Finding the biaxial strain in the (001) plane at which Si2GeO6 (C222) reaches a target volume per atom

To answer at which biaxial strain in the (001) plane the volume per atom of Si2GeO6 (C222) reaches 14.565 Å³ within 0.010 Å³, runs with PBEsol in VASP are carried out. Only the settings -2.25, -1.5, -0.75 and 0 % were available for the runs.

At 0 %, the first run yields 14.657 Å³. It is known that stretching a crystal usually gives it more volume. With the present value too high, the next run therefore uses −0.75 %, which yields 14.571 Å³. The tolerance is satisfied at this point, which concludes the search.